### The static permittivity of Li2PtF6 (P4_2/mnm) as a function of biaxial strain in the (001) plane: locating a target value

This protocol describes a search for the biaxial strain in the (001) plane at which the static permittivity of Li2PtF6 (P4_2/mnm) equals 6.8 within 0.1. All runs use PBEsol in VASP. Keep in mind that calculations are possible at 0, +1, +2 and +3 % and at no other settings.

Run 1 is made at 0 %. Result: 5.9. The first run used a setting at one end of the available range, and its result came out too low. Only settings on one side are left to try, so the next run uses +2 %. It gives 6.4.

From a linear estimate through the two most recent runs, the target should lie at about +3.6 %. The next run is at +3 %, the nearest available setting, and gives 6.8. This lies within the tolerance around the target of 6.8, so the search ends after three runs.